## A target shear modulus among crystals of three elements

Among 12 crystals of three elements I want to find one with a shear modulus of 95 GPa, within 6 GPa. The shear modulus is computed with PET-MAD-S 1.6 in UPET for one candidate after another.

Earlier calculations give me the mean nearest-neighbour distance for each candidate, as follows.

```
candidate,structure,mean nearest-neighbour distance (Å)
SrHgBr3,R3c,3.0263
Hg4Te3Se,I-42m,2.7584
Si2GeSn,P31m,2.4316
HfZnP2,R3m,2.4264
Th3YN4,Pm-3m,2.5416
W3Mo2Si10,Fmmm,2.5832
Mg5Te3Se2,R-3m,2.8557
Ti2VC3,I4/mmm,2.1118
Ge5SnTe6,Pm,2.8415
MgTiO3,R-3,1.9011
Ge4Sn3Te7,C2/m,2.9904
ZnHg2Te3,I-4m2,2.7509
```

Among crystals of three elements, a larger mean nearest-neighbour distance has mostly gone with a lower shear modulus in earlier results, so I let that steer the search.

The first candidate is Hg4Te3Se. It gives 12 GPa.

Too low, then. I move to HfZnP2, whose mean nearest-neighbour distance is smaller at 2.4264 Å, and get 18 GPa.

The result is too low. The next candidate should have a smaller mean nearest-neighbour distance, so I take MgTiO3, with 1.9011 Å, and obtain 92 GPa.

That is within the tolerance, so this is the crystal I was looking for.